To find the biaxial strain in the (110) plane at which the volume per atom of Li2La2Ti3O10 (I4/mmm) is 11.37 Å³, within 0.03 Å³, I ran a series of calculations with PBEsol in VASP. The settings open to us are -2, -1, 0, +1 and +2 %, and no other values can be run.

At -2 %, the first calculation came out at 11.05 Å³.

Since the value was too low and stretching a crystal usually gives it more volume, the sensible next step was -1 %. It gave 11.21 Å³.

A straight line through the last two runs reaches the target at about 0.0 %, and the nearest setting available is 0 %, which gave 11.36 Å³.

Since this lies within the tolerance, the search was complete after three runs.